Runs with MACE-MPA-0 in MACE 0.3.16 determine at which biaxial strain in the (10-10) plane the in-plane stress of Ti3Co3SiGe2 (P-6) equals -2.1 GPa, within 0.4 GPa. For this question, the workflow performs runs at -1.5, -0.75, +0.75 and +1.5 % and at no intermediate setting.

At +0.75 %, the first calculation yields 1.8 GPa. Because more stretching needs more tensile stress, a result that is too high points to -1.5 % as the next setting. That run gives -4.1 GPa. A linear estimate from the last two runs puts the target near -0.74 %. We run at -0.75 %, the closest available setting, and obtain -2.0 GPa. That is within the tolerance, which ends the search after three runs.